Searching crystals of space group C2 for a given formation energy

Problem: which of the 12 crystals of space group C2 has a formation energy of −0.66 eV/atom, to within 0.10 eV/atom? The formation energy is calculated with PBE in the unnamed code, one candidate at a time. From earlier calculations, the volumes per atom of the candidates are as follows.

| candidate | volume per atom (Å³) |
|---|---|
| Au4N3F3 | 15.479 |
| ScInN2 | 12.281 |
| ZnHg2Te3 | 31.846 |
| Nb2S5 | 26.917 |
| ScGaN2 | 10.688 |
| Ga6SbAs2P3 | 23.160 |
| LuB3O6 | 12.633 |
| Cd2Sn2AsP3 | 26.942 |
| Au4Br3N3 | 21.452 |
| Si4Ge3CO16 | 14.018 |
| ScAlN2 | 10.064 |
| TiSi2CO8 | 12.841 |

Earlier results suggest that, for crystals of space group C2, a larger volume per atom usually comes with a higher formation energy, so we choose accordingly. Candidate 1 is Cd2Sn2AsP3, with a formation energy of −0.12 eV/atom. The result is too high, so a crystal with a smaller volume per atom comes next: Ga6SbAs2P3, with a volume per atom of 23.160 Å³. It gives −0.32 eV/atom. A straight line through the last two results puts the target at a volume per atom of about 16.731 Å³. Of those left, Au4N3F3 is nearest (15.479 Å³) and gives 0.40 eV/atom. Against expectation, Au4N3F3 moved away from the target. The volume per atom is therefore not decisive on its own. The search continues. Since the value exceeds the target, we choose a smaller volume per atom: ScGaN2 (10.688 Å³), which gives −0.89 eV/atom. The linear estimate for the volume per atom is about 11.542 Å³. The nearest candidate left is ScInN2 (12.281 Å³), giving −0.73 eV/atom. That matches the target within the tolerance, and the search is complete after five runs.